A value of the strain along [001] under uniaxial stress is sought for which Zr2HfTiO8 (C222) has a transverse strain of -0.7 %, within 0.1 %. The transverse strain is calculated with r2SCAN using the unnamed code. Runs are limited to the following settings: -1.6, -0.8, +0.8 and +1.6 %.

A first calculation is made at -0.8 %, with the result 0.3 %. The current value being too high, the next setting is taken on the side indicated by the fact that a crystal that is stretched in one direction usually shrinks across it. At +0.8 %, -0.3 % is found. The last two runs, joined by a straight line, put the target at roughly +1.87 %. The run is made at +1.6 %, the nearest available setting, and gives -0.7 %. Agreement with the target within the tolerance is reached, and the search is closed, three runs having been made.